Which of the crystals that contain indium has the bulk modulus we want

Among 10 crystals that contain indium, I searched for one with a bulk modulus of 196.12 GPa, within 4.00 GPa. The calculations used PET-MAD-S 1.6+D3(BJ) in UPET, one candidate per run. Here is the mean nearest-neighbour distance of each candidate, taken from earlier calculations.

<table>
<tr><th>candidate</th><th>mean nearest-neighbour distance (Å)</th></tr>
<tr><td>YInN2 (R3m)</td><td>2.189</td></tr>
<tr><td>InP (wurtzite)</td><td>2.543</td></tr>
<tr><td>GaInSe2 (P6_3mc)</td><td>2.556</td></tr>
<tr><td>In5As3P2 (R3m)</td><td>2.577</td></tr>
<tr><td>AlGa2InSb4 (P3m1)</td><td>2.669</td></tr>
<tr><td>Ga2In2TeSe3 (Pm)</td><td>2.534</td></tr>
<tr><td>In3CuP2Te2 (P-4m2)</td><td>2.555</td></tr>
<tr><td>Al4GaInN6 (P1)</td><td>1.907</td></tr>
<tr><td>In8Te3Se3S2 (Pm)</td><td>2.643</td></tr>
<tr><td>In5As2P3 (R3m)</td><td>2.565</td></tr>
</table>

Among crystals that contain indium, a larger mean nearest-neighbour distance mostly goes with a lower bulk modulus. That is what earlier results show. It guided my choice here.

The search began with InP. That gives 67.19 GPa. The value is too low. Next came Al4GaInN6, with a smaller mean nearest-neighbour distance of 1.907 Å. That gives 193.92 GPa. So this is the crystal that meets 196.12 GPa.